The aim here is to find the biaxial strain in the (0001) plane at which the mean nearest-neighbour distance of CdHg4S5 (R3m) equals 2.514 Å to within 0.001 Å. The calculations use Stillinger-Weber as implemented in LAMMPS. Calculations are available only at -2.4, -1.6, -0.8 and 0 %.

A first calculation at 0 % yields 2.533 Å.

So far the value is too high. It is known that stretching a crystal usually moves its atoms apart. The next run accordingly used −0.8 % and obtained 2.524 Å.

A straight line through the last two runs reaches the target at about −1.69 %. The nearest available setting is −1.6 %, which gives 2.514 Å.

This meets the target 2.514 Å within the tolerance, and no further run is needed.

Every run mentioned above appears in the following table, ordered as the runs were carried out.

| strain (%) | mean nearest-neighbour distance (Å) |
|---|---|
| 0 | 2.533 |
| −0.8 | 2.524 |
| −1.6 | 2.514 |